## Selecting from films that contain arsenic a crystal with a required minimum direct gap

The target is a minimum direct gap of 6.79 eV, within 0.07 eV, among 10 films that contain arsenic. Calculations with r2SCAN in VASP 6.6.1 were done for one candidate at a time.

Earlier calculations give the mean nearest-neighbour distance for every candidate, as shown in the following table.

| candidate | crystal structure | film | mean nearest-neighbour distance (Å) |
|---|---|---|---|
| GaAs(10-10) | wurtzite | 3.4 Å | 2.4006 |
| AlGa3As3P(010) | Cm | 7.9 Å | 2.3859 |
| RuAs4(010) | P2_1/c | 10.2 Å | 2.4225 |
| RbAsF6(11-20) | R-3 | 3.8 Å | 1.8846 |
| Al2AsP(110) | Pmn2_1 | 10.2 Å | 2.3487 |
| SrAgAs(11-20) | P6_3/mmc | 8.9 Å | 2.7540 |
| AlIn2AsP2(010) | Cm | 4.1 Å | 2.3869 |
| Ga2In3Sb2As3(11-20) | R3m | 4.3 Å | 2.5447 |
| Ga2InAs2P(100) | Imm2 | 8.1 Å | 2.4053 |
| Ga3In2SbAs4(100) | I-4m2 | 8.4 Å | 2.5197 |

Earlier results for films that contain arsenic show that those with a larger mean nearest-neighbour distance mostly have a smaller minimum direct gap, and this was used to guide the choice of candidates.

The first candidate is Ga2In3Sb2As3(11-20), and its minimum direct gap comes out as 1.81 eV. The value is below the target, so the next candidate has a smaller mean nearest-neighbour distance. This is RbAsF6(11-20) (1.8846 Å), which gives 6.76 eV. This is close enough to 6.79 eV to meet the tolerance, so this crystal is the one that was wanted.